## Screening of crystals of space group P3m1 with respect to estimated Vickers hardness

For a set of 12 crystals of space group P3m1, a candidate with an estimated Vickers hardness of 8.3 GPa, within 0.2 GPa, was sought. The calculations were performed with UPET and PET-MAD-S 1.6, one candidate at a time.

The mean nearest-neighbour distance of each candidate, as known from earlier calculations, is listed in the following table.

| candidate | mean nearest-neighbour distance (Å) |
|---|---|
| AlInAs2 | 2.50 |
| Al2AsP | 2.40 |
| GaB2SbAs2 | 2.15 |
| AlGa3Sb2P2 | 2.46 |
| GaInP2 | 2.41 |
| Ga5In3P8 | 2.40 |
| AlGaInP3 | 2.40 |
| Ga2In2SbAsP2 | 2.50 |
| GaInSb2 | 2.71 |
| Si11Ge | 2.36 |
| GaIn5P6 | 2.50 |
| GaInAs2 | 2.52 |

The choice of the next candidate was based on earlier results for crystals of space group P3m1, according to which a larger mean nearest-neighbour distance is mostly accompanied by a lower estimated Vickers hardness. The search was started with Al2AsP, giving 6.6 GPa. Since the value fell short of the target, Si11Ge, with a smaller mean nearest-neighbour distance of 2.36 Å, was calculated next, yielding 8.3 GPa. With this value, the crystal sought was found, and no further candidates were examined.